## Finding the biaxial strain in the (001) plane at which NbWO4 (I-4m2) reaches a target density

The question is which biaxial strain in the (001) plane gives NbWO4 (I-4m2) a density of 8.131 g/cm³, with a tolerance of 0.020 g/cm³. r2SCAN calculations in VASP 6.6.1 settle it. Runs are restricted to 0, +0.8, +1.6 and +2.4 %, and the search is confined to these settings.

First, +2.4 %: the run gives 8.020 g/cm³.

It is known that stretching a crystal usually lowers its density. Because the current value is too low, the next run used +0.8 % and obtained 8.244 g/cm³.

The last two runs, joined by a straight line, point to about +1.61 %. At +1.6 %, the nearest available setting, the result is 8.131 g/cm³.

Since the result is within the tolerance, the search ends.